Goal: among 16 crystals of space group P2_1/m, find one with a maximum zone-centre phonon frequency without LO shift of 939.3 cm⁻¹ within 30.0 cm⁻¹. Each candidate is calculated in turn with PET-MAD-S 1.6 using UPET 0.3.1. For guidance, the known mean atomic mass of each candidate appears in the following table.

```
candidate,mean atomic mass (u)
ZrTiSi2,48.8
CuPd2Sn,98.8
TiNi,53.3
CuAu2Sn,144.0
LaAsSe3,90.1
NbMoTe3,114.3
CdSb2,118.6
In2AsP,83.9
LaAsS3,62.0
HfTaSi2,103.9
ReMoO6,47.3
Al2AsP,40.0
WMoO6,47.0
NbMoAs2,84.7
LaAsTe3,119.3
CdAg2Sn,111.7
```

Earlier results for crystals of space group P2_1/m show that those with a higher mean atomic mass mostly have a lower maximum zone-centre phonon frequency without LO shift. This guides the choice.

The first candidate is WMoO6, and its maximum zone-centre phonon frequency without LO shift comes out as 1008.9 cm⁻¹.

With the value too high, LaAsS3 is tried next for its higher mean atomic mass of 62.0 u. Result: 389.8 cm⁻¹.

Linear estimate: a mean atomic mass near 48.7 u. The closest remaining candidate is ZrTiSi2 at 48.8 u, which yields 421.9 cm⁻¹.

That is too low, so a crystal with a lower mean atomic mass is next: ReMoO6, whose mean atomic mass is 47.3 u. It gives 928.7 cm⁻¹.

This crystal is the one sought, matching 939.3 cm⁻¹. The search ends after four runs.